## Search over strain along [100] under uniaxial stress for a target transverse strain of Ba2HfGeO6 (P4/mmm)

The task is to find the strain along [100] under uniaxial stress at which the transverse strain of Ba2HfGeO6 (P4/mmm) reaches -0.35 %, within 0.04 %. This is determined by calculations with PBEsol in VASP 6.6.1. Runs are limited to -2, -1, +1 and +2 %.

A first calculation at -1 % yields 0.23 %. So far the value is too high. It is known that a crystal that is stretched in one direction usually shrinks across it. The next setting is therefore +1 %, which gives -0.22 %. The linear estimate is +1.6 %. The next run is therefore at +2 %, and it gives -0.44 %. Of the available settings, +1 % and +2 % are neighbours whose results lie on either side of the target of -0.35 %, both outside the tolerance. +2 % gives the closest value, -0.44 %. The target would be reached at about +1.6 % on a straight line between the two results.